For Si5Ge (Imm2), the shear strain between [100] and [001] giving a mean nearest-neighbour distance of 2.3525 Å within 0.0006 Å is located with r2SCAN calculations in VASP. Runs are restricted to 0, +1.2, +2.4 and +3.6 %, and no other settings can be used.

A first run is made at 0 %, giving 2.3598 Å.

A result above the target was obtained at the very first setting, which lay at one end of the range. Only one direction was therefore left open, and +2.4 % was run next, giving 2.3528 Å. The target is met at +2.4 % with 2.3528 Å. In all, two runs were made.